The aim is to find, among 8 single layers, one with a work function of 4.869 eV, give or take 0.030 eV. Candidates are calculated one by one with MS2 in GPAW 26.7.0.

Each candidate's mean nearest-neighbour distance is available from earlier work, summarised here:

| candidate | mean nearest-neighbour distance (Å) |
|---|---|
| FeCl2 | 2.464 |
| NbO2 | 2.067 |
| SnTe2 | 2.923 |
| FeBr2 | 2.612 |
| NbTe2 | 2.782 |
| Ta2SiS2 | 2.502 |
| FeI2 | 2.812 |
| AlSb | 2.783 |

In earlier results for single layers, a smaller work function mostly came with a larger mean nearest-neighbour distance, so the mean nearest-neighbour distance serves as a guide.

For the first candidate, FeBr2, the calculated work function is 5.380 eV. Too high, so the next pick has a larger mean nearest-neighbour distance. That is AlSb, at 2.783 Å, and it comes out at 4.238 eV. Joining the last two results with a straight line suggests a mean nearest-neighbour distance near 2.689 Å. Among those left, NbTe2 is nearest with 2.782 Å. It comes out at 4.708 eV. The search ends without a match. Based on the results so far and the rule guiding the search, the wanted crystal should have a mean nearest-neighbour distance between 2.612 Å and 2.782 Å, but none of the untried candidates falls in that range. The closest result was NbTe2's, at 4.708 eV. This took three runs in total.